# Finding the strain along [001] under uniaxial stress that gives VAlFe2 (Heusler) a chosen density

Calculations with PET-OMat-S in UPET are used to find the strain along [001] under uniaxial stress at which VAlFe2 (Heusler) has a density of 6.91 g/cm³. A deviation of up to 0.01 g/cm³ is accepted. Runs can only be done at -4.5, -3, -1.5 and 0 %.

The first setting is -4.5 %, and it gives 6.96 g/cm³.

So far the result is too high. It is known that stretching a crystal usually lowers its density. This points to -1.5 % as the next setting, which gives 6.85 g/cm³.

By a linear estimate from the last two runs, the target lies at about -3.1 %. The next run uses the nearest setting, -3 %, and gives 6.90 g/cm³.

That meets the target within the tolerance, so the search finishes with three runs.